The target is a minimum direct gap of 4.762 eV (within 0.010 eV) for Si2GeO6 (C222). Calculations with PBEsol in VASP locate the required pressure. Within this study, simulations are restricted to 0, 3, 6 and 9 GPa.

At 0 GPa, the initial calculation yields 4.650 eV. An initial calculation at the limit of the range gave a value below the target. Only settings in one direction are therefore left, and 3 GPa follows with 4.762 eV. Since this matches the target of 4.762 eV within the tolerance, no further runs are needed.